Tuning the band gap of AlIn2N3 (P-3m1) by shear strain between [0001] and [11-20]

Calculations with TPSS, run in VASP, were set up to find the shear strain between [0001] and [11-20] at which the band gap of AlIn2N3 (P-3m1) reached 1.15 eV, give or take 0.01 eV. All crystal structures had been relaxed beforehand using PBEsol. Only a fixed set of settings was available for the simulations: 0, +1.5, +3 and +4.5 %.

The search began at 0 %, which gave 1.19 eV. An extreme setting opened the search and produced a value above the target. The next step therefore went the only way left, to +3 %, where the result was 1.12 eV.

A straight line through the last two runs reached the target at about +1.7 %. The nearest available setting was +1.5 %, which gave 1.15 eV. The value was within the tolerance of the target, which ended the search after three runs.